**Finding a crystal with a chosen estimated Vickers hardness among crystals of two elements**

The question is which of 12 crystals of two elements has an estimated Vickers hardness of 6.23 GPa, within 0.20 GPa. The estimated Vickers hardness is calculated for one candidate at a time with r2SCAN in the unnamed code.

Earlier calculations give the bulk modulus of each candidate. The table lists these values.

| candidate | bulk modulus (GPa) |
|---|---|
| SiGe3 (P-4m2) | 78.11 |
| SiGe7 (P3m1) | 74.87 |
| Si7C (Pmm2) | 109.22 |
| Ge5C3 (P-43m) | 137.46 |
| Si7Ge (Pm) | 93.81 |
| SiGe (Imm2) | 84.60 |
| Si13C (R3) | 106.49 |
| InN (wurtzite) | 139.56 |
| SiSn7 (P3m1) | 45.92 |
| SiSn (zinc blende) | 63.35 |
| SiSn (P2_1) | 53.81 |
| Sn3N4 (I-43d) | 92.22 |

The choice of candidate follows a rule for crystals of two elements. In earlier results, a higher bulk modulus mostly came with a higher estimated Vickers hardness. The calculation for Si13C comes first. Its estimated Vickers hardness is 11.62 GPa. The target is lower. Hence SiSn (zinc blende) is tried, whose bulk modulus is lower at 63.35 GPa. Its value is 6.34 GPa. This crystal meets the target of 6.23 GPa. The search ends here.